Search among crystals of space group Pm that contain tin for a target density of states near the Fermi level

Among 12 crystals of space group Pm that contain tin, one with a density of states near the Fermi level of 0.086 states/eV per atom is sought. The tolerance is 0.010 states/eV per atom. Candidates are calculated one after another with r2SCAN in VASP 6.6.1.

The table shows the volume per atom for each candidate. These values were obtained in earlier calculations.

```
candidate	volume per atom (Å³)
Ni3Au3Sn2	15.837
Cu2AgPd3Sn2	15.873
Pt4SiSn3	18.630
Si3Sn2Pb3	30.714
NiCuAg4Sn2	17.087
Ni4SiSn3	15.565
Nb3Ru3Si2GeSn	17.128
Ge5Sn3	27.322
Ni3CuAg2Sn2	14.747
Ni3Cu3Sn2	13.193
Nb3Co3Si2GeSn	15.463
Ni3Ag3Sn2	15.646
```

Among crystals of space group Pm that contain tin, a larger volume per atom mostly goes with a lower density of states near the Fermi level. The search uses this to pick candidates.

The first run is for Nb3Co3Si2GeSn. It gives 0.779 states/eV per atom. Too high a value calls for a larger volume per atom. The next candidate is Ge5Sn3, at 27.322 Å³. The result is 0.084 states/eV per atom. This is within the tolerance. This crystal is the one sought.